The target is a maximum zone-centre phonon frequency without LO shift of 899.81 cm⁻¹, within 20.00 cm⁻¹, and the candidates are 12 crystals of space group P4/mmm. Calculations with MACE-MPA-0 in MACE 0.3.16 are run for one of them at a time. The following table lists the mean nearest-neighbour distance for each candidate, taken from earlier calculations.

```
candidate	mean nearest-neighbour distance (Å)
ScNbPb2O6	2.17
Ti2ZnPd	2.73
Cs2AgSbI6	3.23
Sc2AlRuO6	1.98
SrSc2PbO6	2.23
MnCuHg2	2.83
NbPb2SbO6	2.21
Zn2SO	2.33
Sr2ZrOsO6	2.20
GeSnS2	2.83
Fe3Pt	2.53
Cs2SnPbI6	3.42
```

Among crystals of space group P4/mmm, a larger mean nearest-neighbour distance has mostly gone with a lower maximum zone-centre phonon frequency without LO shift in earlier results. We use this to decide which candidate to try.

1. Our first choice is Zn2SO. The result is 340.58 cm⁻¹.
2. Too low. The next candidate, ScNbPb2O6, has a smaller mean nearest-neighbour distance of 2.17 Å and gives 714.82 cm⁻¹.
3. From a linear estimate based on the last two results, the target lies at a mean nearest-neighbour distance of about 2.09 Å. The nearest remaining candidate, Sc2AlRuO6 with 1.98 Å, gives 912.08 cm⁻¹.

This is the crystal we were looking for, and the search ends here.